We look for the strain along [100] under uniaxial stress at which SiGe (Cm) has a mean nearest-neighbour distance of 2.4062 Å. A difference of 0.0020 Å is allowed. The runs use PBEsol in GPAW. Only a fixed set of settings can be used. These are -3, -1.5, 0, +1.5 and +3 %.

The first run, at −3 %, gives 2.3590 Å. The last run gives a value that is too low. The next setting follows from the fact that stretching a crystal usually moves its atoms apart. It is −1.5 %, and it gives 2.3723 Å.

We draw a straight line through the last two results. It meets the target near +2.3 %. We run at +3 %, the closest setting, and get 2.4057 Å. That is within the tolerance, so the search stops here.